## Locating a desired value of density of states near the Fermi level among films that contain cobalt

The question is which of 10 films that contain cobalt has a density of states near the Fermi level of 0.549 states/eV per atom, within 0.030 states/eV per atom. The density of states near the Fermi level is calculated with PBE in VASP 6.6.1, one candidate at a time. The mean nearest-neighbour distance of each candidate is known from earlier calculations and is listed in the following table.

```
candidate	crystal structure	film	mean nearest-neighbour distance (Å)
CaCo2As2(101)	I4/mmm	11.2 Å	2.42
CoPd(10-10)	R-3m	4.6 Å	2.45
CoPtO2(11-20)	R-3m	8.6 Å	1.91
YCoIrSi2(100)	I-4m2	9.9 Å	2.45
AlFeCo2(110)	P4/mmm	6.1 Å	2.42
FeCoB2(010)	Amm2	4.3 Å	1.93
Al2CoPtRu2(110)	P4mm	6.2 Å	2.50
Co2Pd(10-10)	P6_3/mmc	14.5 Å	2.44
TiCoSi(001)	Pnma	13.8 Å	2.37
Co2Rh3(111)	–	11 Å, Co at the surface	2.56
```

For films that contain cobalt, earlier calculations indicate that the density of states near the Fermi level is mostly higher where the mean nearest-neighbour distance is larger. The search made use of this.

1. Starting with Al2CoPtRu2(110), the calculation gives a density of states near the Fermi level of 1.003 states/eV per atom.
2. Too high a value calls for a smaller mean nearest-neighbour distance, so TiCoSi(001), with 2.37 Å, follows and gives 1.074 states/eV per atom.
3. With TiCoSi(001), the result moved away from the target despite the rule of thumb, a sign that the mean nearest-neighbour distance does not account for everything. As the value is above the target, FeCoB2(010) is chosen next for its smaller mean nearest-neighbour distance of 1.93 Å, and it gives 0.901 states/eV per atom.
4. The result lies above the target, and the search moves to a smaller mean nearest-neighbour distance. For CoPtO2(11-20) (1.91 Å) the calculation yields 0.556 states/eV per atom.

This crystal is therefore the one that was sought, and the search ended there.